**Search over biaxial strain in the (0001) plane for a wanted band gap of BaSb2O6 (P-31m)**

The biaxial strain in the (0001) plane at which the band gap of BaSb2O6 (P-31m) reaches 2.384 eV, within 0.030 eV, was determined by calculations with PBE in VASP. The settings at which runs are possible are limited to -1.2, 0, +1.2 and +2.4 %.

A value of 2.846 eV was obtained from the first run, at 0 %. Too high a value was obtained, and one run does not show which way to go. A second run at +1.2 % gave 2.611 eV.

By a linear estimate through the last two runs, about +2.4 % would be needed. At +2.4 %, the nearest setting available, 2.368 eV was obtained. This agrees with the target of 2.384 eV within the tolerance. In total, three runs were made.